This search concerns ReTeS (P-6m2): which pressure gives a lattice parameter c of 12.3093 Å, within 0.0300 Å? Each run is a PBE+D3(BJ) calculation in VASP. The settings available for the runs are 0, 2, 4, 6 and 8 GPa, and no others.

At 0 GPa, the first result is 12.7287 Å. Our value is too high, and pressure usually shortens the lattice parameters. The search therefore moves to 2 GPa, where we get 12.4846 Å. The linear estimate from the last two runs puts the target near 3.4 GPa. We run at 4 GPa, the closest setting available, and get 12.3277 Å. That result is close enough to the target of 12.3093 Å, and we stop after three runs.